**A crystal among crystals of two elements with the target density**

To find which of 10 crystals of two elements has a density within 0.40 g/cm³ of 10.75 g/cm³, I calculated the candidates in turn with PBE, using VASP.

The mean atomic mass is already known for every candidate, and I list it below.

```
candidate  structure  mean atomic mass (u)
Rh2Ir       P6_3/mmc                 132.7
TiRu4         P2_1/m                  90.4
Ta2Si          P-62m                 130.0
Ta6Mo          Im-3m                 168.8
CsMn           P2_13                  93.9
BeC2            R-3m                  11.0
LiSe6         P6/mmm                  68.7
BeS4          P6/mmm                  27.5
GaN         P4_12_12                  41.9
NaSe3         I4/mmm                  65.0
```

For crystals of two elements, previous results suggest that a higher mean atomic mass tends to mean a higher density, and I picked candidates accordingly.

I started with Rh2Ir, whose density came out at 15.46 g/cm³. Too high. Next I took TiRu4, whose mean atomic mass is lower (90.4 u), and got 10.57 g/cm³. That makes this the crystal I was after, matching 10.75 g/cm³ closely enough.